Determination of the biaxial strain in the (0001) plane at which KBrO3 (R3m) attains a target density

The question addressed was at which biaxial strain in the (0001) plane the density of KBrO3 (R3m) attains 2.986 g/cm³, within 0.004 g/cm³. It was answered by PBE calculations performed with Quantum ESPRESSO 7.5. For this search, computations are limited to the settings -3, -2, -1 and 0 %.

The starting point was -3 %, for which 3.067 g/cm³ was found.

So far the result is too high. It is known that stretching a crystal usually lowers its density. Accordingly, -2 % is chosen as the next setting, and 3.043 g/cm³ is obtained.

According to a straight line through the last two runs, the target lies at about +0.4 %. The closest setting available, 0 %, gave 2.986 g/cm³.

This lies within the tolerance, and the search is ended.